To find which of 12 crystals of space group P3m1 reaches a volume per atom of 10.94 Å³ to within 0.70 Å³, candidates were calculated in turn using rSCAN as implemented in GPAW 26.7.0.

For all candidates, the mean atomic mass is known beforehand, as shown below.

```
candidate   mean atomic mass (u)
AlBPN                         21
Ni2PdPtSi2                    79
Ga6SbAs2P3                    65
Hg3TeSeS                     140
InCoNi                        77
ScAl2GaN4                     28
B3AsP2                        28
Li2CuHgSb2                    87
In6SbAs2P3                    88
GaBSbP                        58
CdHgS2                        94
GeSiC2                        31
```

Earlier results for crystals of space group P3m1 show that those with a higher mean atomic mass mostly have a larger volume per atom, and this trend guided the choice.

The search begins with InCoNi, which gives 14.62 Å³.

The value being too high, the search turns to GaBSbP, which has a lower mean atomic mass (58 u). Its calculated value is 19.28 Å³.

Against the general tendency, GaBSbP lies further from the target, indicating that other factors besides the mean atomic mass play a part. Since the value exceeds the target, the next candidate is AlBPN, whose mean atomic mass is lower at 21 u. Its result is 11.44 Å³.

Its result meets the target of 10.94 Å³ within the tolerance, which identifies it as the crystal sought.